**Selection from crystals that contain ruthenium by elastic constant C13**

It was to be found which of 15 crystals that contain ruthenium reaches an elastic constant C13 of 167 GPa, within 7 GPa. For this, the candidates were calculated one at a time with SevenNet-l3i5, using SevenNet.

Listed below is the formation energy of each candidate, taken from earlier calculations.

```
candidate    structure  formation energy (eV/atom)
Ni4Ru5          I4/mmm                      0.1178
Ba2RuPbO6       P4/mmm                     −1.6694
Al6CoNiRu         P3m1                     −0.3933
NiPtRu2         P4/mmm                      0.1116
Ti2RuMo         P4/mmm                     −0.5280
Sr2NbRuO6       P4/mmm                     −2.3247
GdPdRuSi2        I-4m2                     −0.8848
Ti2MnRu         P4/mmm                     −0.5625
ZrRu3B2         P6/mmm                     −0.4904
La4FeRu3Si4      I-42m                     −0.7541
Ni2RuSi6        I4/mmm                     −0.4090
LiLaRu2O6       P4/mmm                     −1.6009
PtRu5              R32                      0.0090
Al2CoRu         P4/mmm                     −0.6615
Al3NiPtRu         P4mm                     −0.8166
```

For crystals that contain ruthenium, a higher formation energy has been found in earlier results to go mostly with a higher elastic constant C13. The choice was guided by this.

A value of 147 GPa was obtained for Ti2RuMo, the first candidate. Too low, so the search moved to a higher formation energy, choosing Ni2RuSi6 at −0.4090 eV/atom. It gave 170 GPa. This agrees with the target of 167 GPa within the tolerance, and the search was concluded with this crystal. In total, two runs were made.